### Target density of Mn2Sn (P6_3/mmc) and the biaxial strain in the (0001) plane that yields it

Calculations with PBEsol in VASP 6.6.1 determine at which biaxial strain in the (0001) plane the density of Mn2Sn (P6_3/mmc) comes to 8.693 g/cm³ within 0.030 g/cm³. The available settings are limited to -2, -1, 0, +1 and +2 %.

A first run at +2 % gives a value of 8.045 g/cm³.

So far the result is too low. From physics, stretching a crystal usually lowers its density. This points to 0 %, and the run gives 8.335 g/cm³.

A linear estimate from the last two runs places the target near -2.5 %. We run the closest available setting, -2 %, and obtain 8.697 g/cm³.

This lies within the tolerance of the target, and the search ends here.

We summarize all of these runs in the table below, listed in the order in which they ran.

```
strain (%)  density (g/cm³)
2                     8.045
0                     8.335
-2                    8.697
```